**Screening crystals of space group I-4m2 by mean nearest-neighbour distance**

Which of 15 crystals of space group I-4m2 has a mean nearest-neighbour distance of 2.2242 Å, to within 0.0400 Å? We calculate the mean nearest-neighbour distance one candidate at a time with PET-OMat-S in UPET. Each candidate's mean atomic mass is available in advance, as listed below.

```
candidate  mean atomic mass (u)
In3As2P                   87.55
Ga2InSb3                 103.26
CdHg4Te5                 155.28
TaAl2Ni                   73.40
FeS                       43.95
SrZnPdSi2                 63.12
GaSi                      48.90
Al2Ga3N5                  33.32
Si4Ge5Sn                  59.42
InSnO4                    49.59
HfTiSi2S8                 44.92
VMnC                      39.30
Al3As2P                   43.63
Ti4CS                     39.26
GaSb                      95.74
```

Earlier results for crystals of space group I-4m2 show that those with a higher mean atomic mass mostly have a larger mean nearest-neighbour distance. This guides the choice of candidates.

Our first choice is In3As2P, with a result of 2.6369 Å. This is too high, so we go to a crystal with a lower mean atomic mass: FeS, whose mean atomic mass is 43.95 u. It gives 2.1918 Å. This crystal is the one we were looking for.